## Crystals of space group Pm that contain nitrogen with a given density

The search seeks, among 11 crystals of space group Pm that contain nitrogen, one with a density of 3.943 g/cm³ to within 0.200 g/cm³, calculating each candidate in turn with PET-MAD-S 1.6 in UPET 0.3.1.

The mean atomic mass of each candidate is already known:

```
candidate   mean atomic mass (u)
Al3InN4                     31.5
Ca12AsP3N4                  35.2
NbMo3C2N2                   54.1
ZrHf5N4                    104.0
YScAl2N4                    30.5
ZrHfTi2N2                   65.6
Si2Ge3SnN8                  36.1
Lu2Y2N3F3                   62.7
Ti3Si3N8                    24.3
Al3InAs2N2                  46.7
Hf2SiGe3N8                  51.1
```

In earlier results for crystals of space group Pm that contain nitrogen, those with a higher mean atomic mass mostly showed a higher density. Candidates are chosen with this in mind. Calculation begins with ZrHfTi2N2, whose density is 7.807 g/cm³. Too high, so the search turns to a lower mean atomic mass, choosing Si2Ge3SnN8 (36.1 u), which gives 4.881 g/cm³. The last two results, joined by a straight line, point to a mean atomic mass near 26.6 u. Among those left, Ti3Si3N8 at 24.3 u is closest, and it gives 3.375 g/cm³. A straight line through the last two results puts the target at a mean atomic mass of about 28.8 u. Of those left, YScAl2N4 comes nearest (30.5 u) and gives 3.804 g/cm³. This crystal meets the criterion, and the search concludes after four runs.